# Results of the formation energy search over crystals that contain lead

Which of the 10 crystals that contain lead has a formation energy of -2.7557 eV/atom, give or take 0.1000 eV/atom? I checked one candidate at a time with r2SCAN calculations in VASP. The table below collects the mean nearest-neighbour distance of the candidates from earlier calculations.

| candidate | structure | mean nearest-neighbour distance (Å) |
|---|---|---|
| HfPbO3 | Amm2 | 2.101 |
| ZnSn2Pb3S6 | P4mm | 2.637 |
| Zr2TiPb3O9 | Pm | 2.053 |
| La3Pb | Cu3Au type | 3.594 |
| Sr5Pb3 | I4/mmm | 3.707 |
| TaAlPb2O6 | Fm-3m | 2.105 |
| Rb2SnPbF6 | P4/mmm | 2.544 |
| V3Pb | P6_3/mmc | 2.594 |
| SnPb3 | I-42d | 3.139 |
| K4PbTe3 | I4/mcm | 3.285 |

Earlier results for crystals that contain lead show that those with a larger mean nearest-neighbour distance mostly have a higher formation energy as well, so I used that to guide the choice. I started with ZnSn2Pb3S6, which gave -0.5368 eV/atom. Too high, so I picked Zr2TiPb3O9, whose mean nearest-neighbour distance of 2.053 Å is smaller. Its result was -2.6919 eV/atom. That matches the target of -2.7557 eV/atom, so the search among the crystals ended here after two runs.